# Search for the biaxial strain in the (11-20) plane that gives InTlB2O6 (R-3) the wanted volume per atom

Here the question is at what biaxial strain in the (11-20) plane the volume per atom of InTlB2O6 (R-3) comes to 10.718 Å³ within 0.020 Å³, and it is answered by PBEsol calculations run in GPAW. At -3, -2, -1 and 0 %, and at no other setting, runs could be performed.

The search begins at 0 %, where the result is 10.954 Å³. It is known that stretching a crystal usually gives it more volume. With the current value too high, -2 % is chosen next and yields 10.713 Å³. With this value inside the tolerance, the search is complete. Between the runs, interpolation gives about -1.96 % as the setting for exactly 10.718 Å³.